The question here is at which share of Si replaced by Ge the transverse speed of sound of Si2N2O (Cmc2_1) reaches 4.9 km/s, within 0.1 km/s, and calculations with SevenNet-0 in SevenNet 0.13.0 are used to answer it. The calculations, however, can be carried out only at the settings 0, 25, 50, 75 and 100 %, and the answer must therefore be sought among these values.

At 100 %, the starting point, the result is 3.5 km/s.

The search began at an end of the available settings, where the result proved too low. With every remaining option on the opposite side, the natural next step was 50 %, and it produced 4.3 km/s.

The change was in the right direction but fell short, and a run at 25 %, further along, gives 4.9 km/s.

With this value inside the tolerance, the search comes to an end.